The aim is to identify, from 12 zinc-doped crystals, a crystal whose change in volume per atom equals −0.55 % with a tolerance of 0.05 %. Candidates are calculated one after another with MACE-MPA-0+D3(BJ) in MACE. Earlier calculations provide the distance to the site's neighbours for every candidate, as summarised in the following table.

```
candidate    crystal structure                      defect  mean distance to neighbours (Å)
Ga3InSe4                  P3m1  Zn-doped, cell of 32 atoms                            2.453
Sr3LiSbO6                 R-3c  Zn-doped, cell of 44 atoms                            2.240
InTe                  P6_3/mmc  Zn-doped, cell of 32 atoms                            2.668
ScAlN2                    R-3m  Zn-doped, cell of 32 atoms                            2.176
In2SeS                   P-6m2  Zn-doped, cell of 32 atoms                            2.529
Sc3AlGa2N6                P3m1  Zn-doped, cell of 36 atoms                            2.094
Ga2Tl2TeSe3               P3m1  Zn-doped, cell of 32 atoms                            2.493
Al3BN4                  Cmc2_1  Zn-doped, cell of 48 atoms                            1.989
Ga3InP4                  P-43m  Zn-doped, cell of 32 atoms                            2.380
GaInSeS                   P3m1  Zn-doped, cell of 32 atoms                            2.446
Ga3InSe3S                 P3m1  Zn-doped, cell of 32 atoms                            2.522
In2O3                     Ia-3  Zn-doped, cell of 40 atoms                            2.169
```

In the case of zinc-doped crystals, earlier work shows that a larger distance to the site's neighbours is largely associated with a smaller change in volume per atom, and the search is steered accordingly.

The search starts with Zn-doped Ga2Tl2TeSe3, yielding −0.49 %.

With the value too high, a larger distance to the site's neighbours is sought, and Zn-doped Ga3InSe3S (2.522 Å) is selected. It returns 0.73 %.

For Zn-doped Ga3InSe3S, the value departed from the target rather than approaching it, which shows that the distance to the site's neighbours is not the sole factor. Further candidates are considered. Since the result lies above the target, the next candidate should have a larger distance to the site's neighbours. The choice is Zn-doped InTe (2.668 Å), giving −0.51 %.

This crystal therefore meets the criterion of −0.55 %, and the search concludes after three runs.